Goal: find the thickness of a film with (001) faces at which the electron affinity of CsClO4 (F-43m) reaches 1.847 eV, within 0.020 eV. Calculated with LDA in GPAW 26.7.0. Before these runs, all structures were relaxed with r2SCAN. We can compute at 4, 8.1, 12.1 and 16.2 Å and at no other settings.

Initial setting 4 Å. Got 1.559 eV. The value from the first run was too low. That run was already at an end of the available settings. So the search moves to the one side left. Next is 12.1 Å, with 1.849 eV. This meets the target of 1.847 eV. Done after two runs.